Uniaxial stress of YScTa2O8 (P2) as a function of strain along [010] under uniaxial stress

At which strain along [010] under uniaxial stress does the uniaxial stress of YScTa2O8 (P2) reach −0.954 GPa, within 0.100 GPa? Calculations with PBEsol in VASP 6.6.1 answer this question. Only the following settings are available for the runs: -1.6, -0.8, +0.8 and +1.6 %.

Starting at +0.8 %, the calculation yields 0.769 GPa. It is known that more stretching needs more tensile stress. As the current value is too high, the next setting is −0.8 %, and it gives −0.711 GPa. At −1.6 %, beyond the last setting in the same direction, the result is −1.366 GPa. The search ends without a match. Between −1.6 % and −0.8 %, which are neighbours among the available settings, the target of −0.954 GPa is bracketed, yet both results miss the tolerance. The nearer one belongs to −0.8 % (−0.711 GPa), and linear interpolation puts the target at about −1.10 %.